### Screening crystals of space group Imm2 by maximum zone-centre phonon frequency without LO shift

Among 10 crystals of space group Imm2, which one reaches a maximum zone-centre phonon frequency without LO shift of 343 cm⁻¹, to within 10 cm⁻¹? Candidates are calculated one by one with PET-OMat-S in UPET.

The volume per atom of each candidate is known from earlier calculations and is listed below.

```
candidate  volume per atom (Å³)
Bi3N5                     15.55
AlGa2As2P                 22.71
GaFe2N3                   10.36
HfTiMoN3                  10.58
TaCo2Ru2W                 13.82
Li2GeSe3                  24.26
InBiTeS2                  38.82
RbLaAs                    34.25
Zr3SiO4                   12.70
Ta2AsP                    16.74
```

The choice is guided by earlier results for crystals of space group Imm2. In these, crystals with a larger volume per atom mostly have a lower maximum zone-centre phonon frequency without LO shift.

1. AlGa2As2P is calculated first and gives 400 cm⁻¹.
2. Since the value is too high, a larger volume per atom is needed. Li2GeSe3 has 24.26 Å³ and gives 344 cm⁻¹.

With this, the crystal that meets the target of 343 cm⁻¹ is found, and the search ends.